# The band gap of AlGa2In3P6 (Cm) as a function of strain along [100] under uniaxial stress

At what strain along [100] under uniaxial stress does AlGa2In3P6 (Cm) attain a band gap of 0.833 eV, to within 0.007 eV? Calculations with PBEsol in VASP 6.6.1 are used to answer this. Within this study, a crystal can be evaluated at -1, 0, +1 and +2 % only.

A first calculation is made at +1 % and returns 0.897 eV. The value is too high. Since one run alone does not indicate the direction, a further calculation is performed at 0 %. It yields 0.944 eV.

According to a linear estimate based on the last two runs, the target should be met at about +2.4 %. At +2 %, the nearest setting that can be used, the result is 0.836 eV. This is within the tolerance around the target, and no further runs are needed. The search required three runs in total.